To find the strain along [11-20] under uniaxial stress that gives LiNbO3 (R3c) a volume per atom of 10.92 Å³ within 0.01 Å³, I ran PBE calculations in VASP 6.6.1. Settings other than 0, +0.8, +1.6 and +2.4 % cannot be run.

Starting at +2.4 % gives 11.02 Å³. The value so far is too high. Since stretching a crystal usually gives it more volume, the next run was +1.6 %, which gave 10.96 Å³.

Drawing a straight line through the last two results puts the target near +1.07 %. I ran the nearest setting, +0.8 %, and got 10.92 Å³. The result is within the tolerance. The search is finished after three runs.